**Pressure as a route to a target Young's modulus in NbC (rock salt)**

To find the pressure that brings the Young's modulus of NbC (rock salt) to 353 GPa within 2 GPa, runs with PET-OMAD-S in UPET 0.3.1 are made at several settings. Runs could be performed at 0, 2, 4 and 6 GPa and at no other settings.

At 6 GPa, the first run yields 374 GPa. With the first run placed at the extreme end of the range and its result too high, the search could only move in one direction. 2 GPa was therefore tried next, giving 353 GPa. The result falls within the tolerance, which concluded the search.